Question: at which share of S replaced by Se does the mean nearest-neighbour distance of LaSO (Cmce) reach 2.381 Å, within 0.006 Å? We answer this with SevenNet-l3i5 calculations in SevenNet. Runs are only possible at 0, 25, 50, 75 and 100 %.

The first run, at 25 %, gives 2.328 Å. The value is below the target. To find the direction, a second run is made at 75 %. The result is 2.384 Å.

The result falls within the tolerance. The search is done, with two runs in total. An interpolation between runs places the exact value of 2.381 Å at about 72.3 %.